Using optB86b-vdW in VASP 6.6.1, I searched for the pressure at which Ga2BiAs (P-4m2) has a lattice parameter a of 5.2855 Å, with a tolerance of 0.0020 Å. It should be said that runs could only be carried out at 0, 0.5, 1, 1.5 and 2 GPa, and no intermediate settings were considered.

A first run was made at 1 GPa, and the result is 5.3095 Å. It is known that pressure usually shortens the lattice parameters. As the result up to this point was too high, this pointed towards 1.5 GPa, which gave 5.2979 Å. A linear estimate from the last two runs puts the target at roughly 2.03 GPa, so the next run was at 2 GPa, the closest setting available. It gives 5.2866 Å. As this falls within the tolerance, no further runs were needed.

The runs are set out below in the order they were done.

```
pressure (GPa)   a (Å)
1               5.3095
1.5             5.2979
2               5.2866
```